**Finding the biaxial strain in the (0001) plane that gives LiGaGe (P6_3mc) a target strain normal to the plane**

For LiGaGe (P6_3mc), I want the biaxial strain in the (0001) plane that puts the strain normal to the plane at 0.5 %, within 0.1 %. The runs use rSCAN in GPAW. Only the settings -2, -1, +1 and +2 % can be calculated here.

The run at -1 % comes first and gives 0.3 %.

The value so far is too low. Since a crystal that is stretched in a plane usually gets thinner across it, I moved to -2 %, which gave 0.6 %. That is close enough to the target of 0.5 %, and the search ends here.